Sought: the biaxial strain in its plane at which the minimum direct gap of WMoS4 (single layer) reaches 1.52 eV, within 0.03 eV. This is answered by calculations with LDA in ABINIT 10.8.3. A separate PBEsol relaxation preceded these calculations. Only the settings 0, +1.5, +3 and +6 % can be used for runs.

The first run is made at 0 %. Result: 1.81 eV. The result from the first run, made at one end of the settings, is too high. The search is thus confined to one side, and +1.5 % follows. The value obtained is 1.66 eV. A straight line through the last two runs reaches the target at about +2.9 %. The nearest available setting, +3 %, gives 1.51 eV. The target of 1.52 eV is met within the tolerance. The search is complete after three runs.